**Density of states near the Fermi level of crystals of space group P-6m2 that contain sulfur: screening for a target value**

Which of 8 crystals of space group P-6m2 that contain sulfur has a density of states near the Fermi level of 1.1 states/eV per atom, within 0.1 states/eV per atom? The density of states near the Fermi level is calculated with PBEsol in GPAW, one candidate at a time. The calculations used structures previously relaxed with rev-vdW-DF2. The candidates are listed with their known mean atomic masses:

\begin{tabular}{lr}
\hline
candidate & mean atomic mass (u) \\
\hline
TaReS4 & 82.6 \\
NbTeS & 84.2 \\
NbReS4 & 67.9 \\
ReTeS & 115.3 \\
CdSiS2 & 51.2 \\
NbWS4 & 67.5 \\
TaTeS & 113.5 \\
MnTeS & 71.5 \\
\hline
\end{tabular}

The selection was guided by earlier results for crystals of space group P-6m2 that contain sulfur, according to which those with a higher mean atomic mass mostly have a higher density of states near the Fermi level.

NbReS4 is calculated first: 0.7 states/eV per atom. Too low. Next is NbTeS, whose mean atomic mass is higher (84.2 u). Result: 1.2 states/eV per atom. The crystal sought is therefore this one. No further candidates were examined.